The question here is which of 11 crystals that contain hafnium has a formation energy of -1.03 eV/atom, within 0.10 eV/atom, with the formation energy calculated for one candidate at a time at the PBEsol level in the unnamed plane-wave code.

The mean nearest-neighbour distance of each candidate is known from earlier calculations and is listed in the following table.

```
candidate,structure,mean nearest-neighbour distance (Å)
HfRhP,half-Heusler,2.554
HfTiSi4,F222,2.574
ZrHf2Ti2N5,C2/m,2.166
Hf6Co3NiSi6,Cm,2.424
HfSiGeSnO8,Cmm2,1.866
Hf2Ti4C5,R-3m,2.111
HfTi2CN2,I4/mmm,2.109
LiHf2,I4/mmm,3.003
SrHfTi2O6,R32,2.012
HfNbSi,Ima2,2.646
SrHfO3,Pnma,2.162
```

For crystals that contain hafnium, earlier results show that the mean nearest-neighbour distance and the formation energy mostly rise together, with a larger mean nearest-neighbour distance usually coinciding with a higher formation energy, and the search made use of this. The search starts with LiHf2, for which the calculation gives 0.16 eV/atom. The value lies above the target, which points to a candidate whose mean nearest-neighbour distance is smaller. For HfNbSi, with 2.646 Å, the result is -0.72 eV/atom. A straight line through the last two results puts the target at a mean nearest-neighbour distance of about 2.520 Å. Of the remaining candidates, HfRhP comes nearest with 2.554 Å, and it gives -1.02 eV/atom. This crystal is therefore the one that was sought, and the search ended there.